Which of these 11 point defects in crystals that contain copper has a substitution energy of 11.2 eV, within 0.2 eV? To answer that, the candidates were calculated one at a time with r2SCAN in the unnamed code. The table below lists the change in volume per atom for each candidate, as known from earlier calculations.

| candidate | crystal structure | defect | change in volume (%) |
|---|---|---|---|
| InCuSe2 | P-4m2 | Pb-doped, cell of 32 atoms | 1.61 |
| Al2CuAgTe4 | I-4 | P-doped, cell of 32 atoms | −2.24 |
| CaCu2O3 | Pmmn | Ag-doped, cell of 48 atoms | 1.02 |
| Cu2O | Pn-3m | N-doped, cell of 24 atoms | −0.46 |
| ZnCu2SiSe4 | I-4 | In-doped, cell of 32 atoms | 2.84 |
| AlCuO2 | P6_3/mmc | Se-doped, cell of 32 atoms | 5.34 |
| YCuO2 | R-3m | P-doped, cell of 52 atoms | 1.69 |
| GaCuHg2S4 | I-4 | In-doped, cell of 32 atoms | 1.03 |
| HfCu2Se3 | C2/m | I-doped, cell of 24 atoms | 3.42 |
| Cu2GeSe3 | Imm2 | Bi-doped, cell of 30 atoms | 2.19 |
| MgAl2Cu | Cmcm | Cd-doped, cell of 48 atoms | 0.25 |

Among point defects in crystals that contain copper, a larger change in volume per atom has mostly gone with a higher substitution energy in earlier results. I used that to guide the choice. For the first run I took P-doped YCuO2, and the result is 6.1 eV. The result is below the target. I therefore moved to a crystal with a larger change in volume per atom, namely Se-doped AlCuO2 (5.34 %), which gives 11.1 eV. That is close enough to 11.2 eV, so the search stops with this crystal.